The task: find, among 12 crystals that contain silicon, a crystal whose minimum direct gap is 3.6 eV within 0.2 eV. We run HSE06+D3(BJ) in VASP 6.6.1, one candidate at a time. The crystal structures were relaxed beforehand with PBEsol, a different method from the one used here. For all candidates the mean atomic mass is known in advance:

```
candidate      structure  mean atomic mass (u)
Mg2Si       antifluorite                 25.56
CaCu2SiTe4         I-42m                 88.21
Si2GeSnO8           Pmmm                 31.29
SiPbC2             P-4m2                 64.83
Mg2SiO4           spinel                 20.10
Si2Se3S               C2                 54.19
CaGaSiH             P3m1                 34.72
SiO2              C222_1                 20.03
Cd4SiS6               Cc                 60.92
Si3N4             P6_3/m                 20.04
SiC          zinc blende                 20.05
CdCu2SiTe4         I-42m                 97.25
```

We can use what is known for crystals that contain silicon. In earlier results, those with a higher mean atomic mass mostly had a smaller minimum direct gap, so that is how we pick.

1. The first candidate is CaCu2SiTe4, and its minimum direct gap comes out as 2.2 eV.
2. The result falls short, so we pick SiPbC2, whose mean atomic mass is lower at 64.83 u. We get 2.1 eV.
3. Against the rule of thumb, SiPbC2 landed further from the target. The mean atomic mass clearly is not the whole story, so we keep going. Since that is too low, we choose Si2Se3S, with a lower mean atomic mass of 54.19 u, and obtain 3.5 eV.

With 3.5 eV, Si2Se3S is within range of 3.6 eV. That took three runs.